Target: a maximum gap near the Fermi level of 4.6 eV, within 0.1 eV, among 13 tantalum-doped crystals that contain oxygen. Candidates are run one by one with HSE06 in the unnamed code. For each candidate, the distance to the site's neighbours from earlier calculations is as follows.

```
candidate  crystal structure                      defect  mean distance to neighbours (Å)
GeO2                P4_2/mnm  Ta-doped, cell of 48 atoms                             1.98
NbGaO4                  P2/c  Ta-doped, cell of 48 atoms                             1.99
LaVO4                 P2_1/c  Ta-doped, cell of 24 atoms                             1.86
SrTiO3                I4/mcm  Ta-doped, cell of 40 atoms                             2.63
Sr2TiO4               I4/mmm  Ta-doped, cell of 63 atoms                             1.97
BiFeO3                   R3c  Ta-doped, cell of 40 atoms                             2.02
Ca2Sn3O8                C2/m  Ta-doped, cell of 26 atoms                             2.01
SnO2                P4_2/mnm  Ta-doped, cell of 24 atoms                             2.01
MgMoO4                  C2/m  Ta-doped, cell of 24 atoms                             1.84
YVO4                  I4_1/a  Ta-doped, cell of 24 atoms                             1.86
HfNb3O6                  R-3  Ta-doped, cell of 40 atoms                             2.01
LiNbO3                   R-3  Ta-doped, cell of 40 atoms                             2.00
KNbO3                   Amm2  Ta-doped, cell of 40 atoms                             2.01
```

Earlier results show a pattern for tantalum-doped crystals that contain oxygen. Those with a larger distance to the site's neighbours mostly have a smaller maximum gap near the Fermi level, which guides the next pick.

Calculated first, Ta-doped KNbO3 has a maximum gap near the Fermi level of 3.6 eV. Below the target. A smaller distance to the site's neighbours is tried with Ta-doped YVO4 (1.86 Å), which gives 4.6 eV. The match to 4.6 eV identifies this crystal as the one sought. Two runs were made in all.